Among 13 crystals of the NiAs type, one with a maximum zone-centre phonon frequency without LO shift of 320 cm⁻¹ is wanted, to within 10 cm⁻¹. The maximum zone-centre phonon frequency without LO shift is obtained for each candidate in turn with PET-OMAD-S, using UPET 0.3.1. For every candidate, the mean atomic mass is known in advance:

| candidate | mean atomic mass (u) |
|---|---|
| NiSb | 90.23 |
| PtSn | 156.90 |
| MoP | 63.46 |
| NbAs | 83.91 |
| PtPb | 201.14 |
| CoSb | 90.35 |
| PdGe | 89.53 |
| TiAs | 61.39 |
| CoAs | 66.93 |
| TiGe | 60.25 |
| ZrN | 52.62 |
| CdS | 72.23 |
| CuSn | 91.13 |

The choice is guided by earlier results for crystals of the NiAs type: within that group, those with a higher mean atomic mass mostly show a lower maximum zone-centre phonon frequency without LO shift.

First, ZrN is calculated, giving a maximum zone-centre phonon frequency without LO shift of 630 cm⁻¹.

Too high, so the search moves to a higher mean atomic mass. PtSn, at 156.90 u, yields 187 cm⁻¹.

This is too low, so the next candidate has a lower mean atomic mass: CuSn, with 91.13 u. It gives 232 cm⁻¹.

Too low, so the search moves to a lower mean atomic mass. TiAs, at 61.39 u, yields 280 cm⁻¹.

The value is too low. A crystal with a lower mean atomic mass is taken next, TiGe (60.25 u), and gives 310 cm⁻¹.

The search therefore ends here, after five runs, with this crystal as the answer.